Finding the share of O replaced by N that gives TiO2 (C2/m) the wanted lattice parameter c

We seek the share of O replaced by N at which TiO2 (C2/m) attains a lattice parameter c of 6.60 Å to within 0.01 Å, determining it through r2SCAN calculations in the unnamed code. Only the settings 0, 3.12, 6.25 and 12.5 % are accessible to the calculations, which restricts the comparison to these points.

The first run, at 3.12 %, gives 6.58 Å. The result falls short of the target, but one run alone does not reveal which way to move, so a further calculation at 0 % follows and gives 6.56 Å.

On a linear estimate the target lies at about 6.2 %, and at 6.25 %, the nearest setting available, one obtains 6.61 Å. Since this meets the target of 6.60 Å within the tolerance, the search ended here, having required three runs in all.